At which biaxial strain in the (001) plane does IrW (Pmma) have a density of 20.150 g/cm³? We accept a deviation of 0.030 g/cm³. The calculations use PET-OMat-S in UPET. Only the settings -0.75, 0, +0.75 and +1.5 % can be used for the runs.

At 0 %, the first run gives 20.554 g/cm³. The current value is too high. Because stretching a crystal usually lowers its density, the next setting is +1.5 %. This run gives 20.142 g/cm³. We are close enough to 20.150 g/cm³ now, so we stop. In total we made two runs. If we interpolate between the runs, we get exactly 20.150 g/cm³ at about +1.471 %.